Among 14 crystals that contain niobium, we search for one with a density of 6.6 g/cm³, within 0.2 g/cm³, calculating each candidate in turn with PBE in GPAW 26.7.0.

The mean atomic mass of every candidate is already known, as the table below lists.

| candidate | structure | mean atomic mass (u) |
|---|---|---|
| Nb5P6 | P6_3/mcm | 59.12 |
| Zr2Nb4C3N3 | P3m1 | 52.68 |
| Ta2NbMoC4 | Cmm2 | 74.85 |
| NbRh | P4/mmm | 97.91 |
| BaCaYNbO6 | F-43m | 45.52 |
| NbMnAs2 | P-3m1 | 74.42 |
| TiNbVN3 | C2/m | 38.96 |
| Nb3AlN4 | Pm-3m | 45.22 |
| TaNbVN3 | P-6 | 61.14 |
| Ta3NbC4 | P4/mmm | 85.47 |
| Ti3NbB4 | Pm | 34.97 |
| NbWMoC3 | Amm2 | 68.12 |
| Ta3NbSiC3 | Immm | 87.48 |
| TaNbSe8 | P422 | 90.56 |

Earlier results for crystals that contain niobium show that those with a higher mean atomic mass mostly have a higher density as well. This trend guides the choice of candidates.

The search starts with TaNbVN3. Its density is 9.4 g/cm³.

Too high. We turn to TiNbVN3, whose mean atomic mass is lower at 38.96 u, and obtain 6.6 g/cm³.

This crystal fits the target, and the search finishes after two runs.